Using PBEsol in the unnamed plane-wave code, we calculate the elastic constant C44 of candidates from a set of 10 crystals of space group P-3m1 that contain oxygen, one at a time, until one lies within 3.00 GPa of 99.29 GPa.

The table below lists the formation energy of each candidate, taken from earlier calculations.

| candidate | formation energy (eV/atom) |
|---|---|
| Ba3ZrSn2O9 | -2.6845 |
| ScGaCu2O4 | -1.8702 |
| AlGaCu2O4 | -1.7369 |
| LaCe2O3 | -2.9397 |
| Ce2GdO3 | -2.9514 |
| Ba3HfSn2O9 | -2.6954 |
| SrPbO2 | -1.8231 |
| SrCaO2 | -2.7988 |
| Sr2MnSnO6 | -2.1788 |
| Ba3HfTi2O9 | -3.2883 |

We can use a trend from earlier results here. For crystals of space group P-3m1 that contain oxygen, those with a higher formation energy mostly have a lower elastic constant C44.

1. We start with AlGaCu2O4, which gives 34.83 GPa.
2. That is too low, so we move to a crystal with a lower formation energy: Ba3HfSn2O9, at -2.6954 eV/atom. It gives 101.20 GPa.

With this result, the crystal we were after has been found.